## Progress on finding the strain along [111] under uniaxial stress that gives AlSb (zinc blende) the wanted band gap

Using optB88-vdW in VASP 6.6.1, we searched for the strain along [111] under uniaxial stress that brings the band gap of AlSb (zinc blende) to 1.056 eV, with a tolerance of 0.009 eV. The set of settings we were able to run comprises 0, +0.75, +1.5 and +2.25 % and nothing else.

A first run at 0 % yielded 1.239 eV. After the first run, made at an extreme of the range, came out too high, the direction of the search was fixed, and the following run at +0.75 % produced 1.179 eV. Drawing a straight line through the two most recent results puts the target near +2.29 %. We therefore chose +2.25 %, which is as close as the settings allow, and found 1.053 eV. The result matches the target of 1.056 eV within the tolerance, and with three runs made the search was finished.